The aim of this search is to find which of 11 sheets that contain sulfur has a minimum direct gap of 1.392 eV, within 0.090 eV. The minimum direct gap is calculated with r2SCAN+rVV10 in the unnamed code for one candidate at a time.

The following table collects the mean nearest-neighbour distance of every candidate, taken from earlier calculations.

| candidate | form | mean nearest-neighbour distance (Å) |
|---|---|---|
| Ga3SeS2 | single layer | 2.3516 |
| Mo2Te3S | single layer | 2.5616 |
| W4S3O5 | 2 layers | 2.1132 |
| AgBP2S6 | 2 layers | 2.0389 |
| Bi2Sb2Te2SeS3 | single layer | 2.7712 |
| Nb2S5 | single layer | 2.2560 |
| Li3Ga2InS6 | single layer | 2.3472 |
| Zr3SnS8 | 3 layers | 2.5690 |
| GaIn5S6 | single layer | 2.4673 |
| Th2SeS5 | 2 layers | 2.5088 |
| Bi4Sb2Te8S | 2 layers | 3.0223 |

Earlier results for sheets that contain sulfur indicate that a larger mean nearest-neighbour distance mostly goes together with a smaller minimum direct gap. The choice of candidates was based on this.

The first calculation is made for Bi2Sb2Te2SeS3 and gives 0.851 eV. The value falls short of the target, and the search therefore moves to a smaller mean nearest-neighbour distance. For Zr3SnS8, with a mean nearest-neighbour distance of 2.5690 Å, the result is 0.315 eV. With Zr3SnS8, the result moved in the direction opposite to the one suggested by the mean nearest-neighbour distance. The rule of thumb is thus only approximate, and the search proceeds. Since the result lies below the target, the next candidate should have a smaller mean nearest-neighbour distance. This is Nb2S5, with 2.2560 Å, and its calculation gives 1.068 eV. The last two results define a straight line that reaches the target at a mean nearest-neighbour distance of about 2.1213 Å. Of the candidates not yet calculated, W4S3O5 (2.1132 Å) is closest, and its result is 1.439 eV. The result agrees with the target of 1.392 eV within the tolerance, and the search among the crystals ends here.